The aim is to find, among 14 crystals that contain yttrium, one with a formation energy of -0.69 eV/atom, to within 0.10 eV/atom. Candidates are calculated one after another with PBE, using Quantum ESPRESSO. The volume per atom of each candidate is known from earlier calculations:

| candidate | structure | volume per atom (Å³) |
|---|---|---|
| YVSi2 | Pmc2_1 | 17.436 |
| YAlN2 | P-4m2 | 14.237 |
| YAs | rock salt | 24.738 |
| Y6ScInN8 | C2/m | 14.123 |
| Li2YB2C | I4/mmm | 12.843 |
| YNbO4 | P2_1 | 12.274 |
| YZn | CsCl type | 22.804 |
| Y4P2S3 | P-43m | 29.582 |
| YTiO3 | P3m1 | 12.133 |
| YAlGe | Cmcm | 20.496 |
| Y4GaN5 | R3m | 17.137 |
| Y2Sc2InN5 | I4/mmm | 13.202 |
| YScO3 | P3m1 | 12.551 |
| LuYTa2O8 | P2 | 12.453 |

In previous results for crystals that contain yttrium, the formation energy is mostly higher when the volume per atom is larger. That trend guides which candidate to try.

1. We start with YTiO3. Its formation energy comes out as -3.01 eV/atom.
2. Too low, so a larger volume per atom is wanted next. YZn, with 22.804 Å³, gives -0.36 eV/atom.
3. Through the last two results a straight line suggests a volume per atom near 21.475 Å³. YAlGe, at 20.496 Å³, is the nearest of the remaining candidates and gives -0.67 eV/atom.

Since this lies within the tolerance, the search ends with this crystal.